How to screen crystals that contain gallium for a target minimum direct gap

Using optB88-vdW in SIESTA 5.4.2, we will calculate the minimum direct gap of 13 crystals that contain gallium one by one until we find one at 4.272 eV, allowing a deviation of 0.080 eV. These calculations start from structures that had already been relaxed with PBEsol.

To guide the choice, the table below gives the known mean atomic mass for every candidate.

<table>
<tr><th>candidate</th><th>mean atomic mass (u)</th></tr>
<tr><td>Sr6GaN5 (P6_3/mcm)</td><td>55.5</td></tr>
<tr><td>Al3Ga2InN6 (P3m1)</td><td>34.9</td></tr>
<tr><td>Al3GaIn2N6 (Cm)</td><td>38.7</td></tr>
<tr><td>GaInN2 (R-3m)</td><td>53.1</td></tr>
<tr><td>GaP (wurtzite)</td><td>50.3</td></tr>
<tr><td>YAlGaN3 (I4mm)</td><td>37.9</td></tr>
<tr><td>AlGa2N3 (P6_3mc)</td><td>34.7</td></tr>
<tr><td>LiGaO2 (R-3m)</td><td>27.2</td></tr>
<tr><td>Y3Ga2InN6 (P3m1)</td><td>50.4</td></tr>
<tr><td>Sr6GaAs5 (P6_3/mcm)</td><td>80.8</td></tr>
<tr><td>GaIn2N3 (P-3m1)</td><td>56.9</td></tr>
<tr><td>Ga4As3P (R3m)</td><td>66.8</td></tr>
<tr><td>Al3Ga3As4P2 (P3m1)</td><td>54.3</td></tr>
</table>

For crystals that contain gallium, earlier results show a common pattern: when the mean atomic mass is higher, the minimum direct gap is mostly smaller. Let's use that to pick candidates.

1. Starting with GaInN2, the calculation yields 0.546 eV.
2. This is too low, so a crystal with a lower mean atomic mass is taken next: LiGaO2, with 27.2 u. It gives 4.234 eV.

That value is close enough to the target of 4.272 eV, and this crystal is the one the search was after. It took two runs.